Using rev-vdW-DF2 in CP2K 2026.2, I searched for the thickness of a film with (110) faces at which MoSiGe (I4mm) has a density of states near the Fermi level of 0.536 states/eV per atom, within 0.005 states/eV per atom. The crystal structures had been relaxed with PBEsol before these calculations. Keep in mind that calculations could only be done for 4.6, 6.9, 9.2 and 11.5 Å.

The first run, at 11.5 Å, gives 0.523 states/eV per atom. With the first run at the end of the range already too low, the search could only move one way. Running 9.2 Å gave 0.536 states/eV per atom. That is within tolerance of the target, so the search stops here.